The task is to find the thickness of a film with (110) faces at which Sc3InN4 (P4/mmm) has an electron affinity of 2.838 eV, within 0.001 eV. The runs use PBE in the unnamed code. Only the following settings are available: 4.6, 6.8, 9.1 and 11.4 Å.

The first run is at 11.4 Å. It gives 3.022 eV. The first run used a setting at one end of the range. Its result was too high. Only settings on one side remain. The next run uses 9.1 Å and gives 2.843 eV. Go further in the same direction. At 6.8 Å, the result is 2.838 eV. The tolerance is met. The search stops here.